# Adjusting strain along [0001] under uniaxial stress to reach a target transverse strain in MgSiO3 (R-3)

We want the strain along [0001] under uniaxial stress at which MgSiO3 (R-3) has a transverse strain of -0.13 %, to within 0.03 %. The runs below use rigid-ion Morse in LAMMPS 22 Jul 2025. For this question, the choice is limited to -2, -1, +1 and +2 %, since those are the only settings at which runs are possible.

We start at +2 %. This gives -0.29 %. The current value is too low, and a crystal that is stretched in one direction usually shrinks across it. This points to -1 % as the next setting. The run gives 0.17 %. A linear estimate from the last two runs puts the target near +1.0 %. We run at +1 %, the closest available setting, and get -0.15 %. This is acceptably close to the target of -0.13 %, so the search is complete.

All of the runs discussed so far are summarised below, in the order in which they were performed.

```
strain (%)  transverse strain (%)
2                           -0.29
-1                           0.17
1                           -0.15
```